Finding the biaxial strain in the (001) plane that gives AlGaIn3As3P2 (Cm) the wanted minimum direct gap

So, for AlGaIn3As3P2 (Cm), we're looking for the biaxial strain in the (001) plane where the minimum direct gap comes out at 0.903 eV, within 0.010 eV. Each run is an HSE06@PBE calculation in GPAW. Before any of these calculations, the crystal structures had been relaxed with r2SCAN, which is another method. Before guessing, remember that the setting can only be 0, +1, +2 and +3 %, because those are the runs we are able to do.

At 0 %, the first calculation comes out at 1.123 eV. Look at where we started: an end of the range, and the value was already too high. Only one direction is left, so we go to +1 %, which gives 1.094 eV. That went the right way but not far enough, so we go on to +2 %, which gives 1.047 eV. Still short of the target after that step, so the next run goes further, to +3 %. It gives 0.907 eV. Here the result is inside the tolerance, and the search is done after four runs.